This section searches 9 films that contain silicon for a maximum atomic spin moment of 0.94 μB, with a tolerance of 0.10 μB. Each candidate is calculated in turn with LDA using VASP 6.6.1. Structural relaxation preceded these calculations and was performed with PBE.

For each candidate, the density of states near the Fermi level is known from earlier calculations and is given below.

| candidate | crystal structure | film | DOS within 0.2 eV of the Fermi level (states/eV per atom) |
|---|---|---|---|
| Co3Ir2Si5(110) | – | 10 Å, Ir at the surface | 0.64 |
| Fe3Si(110) | Fm-3m | 9.9 Å | 1.01 |
| Co3Ni2Si5(110) | – | 10 Å, Ni at the surface | 0.78 |
| VSi2(0001) | P6_422 | 6.4 Å | 1.08 |
| CaMnSi(100) | P4/nmm | 5.9 Å | 0.89 |
| CoSi(110) | – | 10 Å, Co at the surface | 0.79 |
| LaCoSi(100) | P4/nmm | 10.1 Å | 0.60 |
| CoNiSi2(110) | Pmm2 | 6.6 Å | 0.63 |
| Mn2SiGe(100) | P2_1 | 9.2 Å | 0.73 |

For films that contain silicon, earlier results indicate that the density of states near the Fermi level and the maximum atomic spin moment mostly rise together: a higher density of states near the Fermi level tends to accompany a larger maximum atomic spin moment. The choice of candidates follows this.

Starting with Mn2SiGe(100), the maximum atomic spin moment is found to be 2.68 μB.

The result lies above the target. The search therefore moves to LaCoSi(100), whose density of states near the Fermi level is lower at 0.60 states/eV per atom, and obtains 0.00 μB.

A straight line through the previous two results reaches the target at a density of states near the Fermi level of about 0.65 states/eV per atom. Calculating Co3Ir2Si5(110), the closest remaining candidate at 0.64 states/eV per atom, gives 0.38 μB.

Taken together with the rule that guided the search, the results so far place the density of states near the Fermi level of the wanted crystal between 0.64 states/eV per atom and 0.73 states/eV per atom. None of the untried candidates has a density of states near the Fermi level in that interval, so the search ends here after three runs. The closest result was that of Co3Ir2Si5(110), at 0.38 μB.